# Finding the share of Cd replaced by Zn that gives CdO (rock salt) a target Debye temperature

Using PBEsol in the unnamed plane-wave code, we looked for the share of Cd replaced by Zn at which the Debye temperature of CdO (rock salt) equals 400.17 K to within 7.00 K. The settings open to us are 0, 25, 50, 75 and 100 %, and no runs are possible in between.

A first run at 75 % comes out at 435.34 K. Because the result is too high and the trend is not yet known, a second calculation follows at 100 %, with 493.60 K. A linear estimate based on the last two runs suggests about 60 %, so the next run is at 50 %, which comes out at 396.34 K. That is close enough to the target of 400.17 K, and no further runs are needed.